### Tuning the mean nearest-neighbour distance of Ti2Se3S (single layer) by varying the biaxial strain in its plane

Using UPET with PET-MAD-S 1.6+D3(BJ), we search for the biaxial strain in its plane at which the mean nearest-neighbour distance of Ti2Se3S (single layer) equals 2.4915 Å within 0.0020 Å. Calculations are possible at 0, +1.5, +3 and +4.5 %, but not at any setting in between.

The first run, at +4.5 %, gives 2.5204 Å. The current value is too high, and stretching a crystal usually moves its atoms apart. This points towards +1.5 %, where the result is 2.4904 Å. That is within the tolerance, so the search finishes after two runs.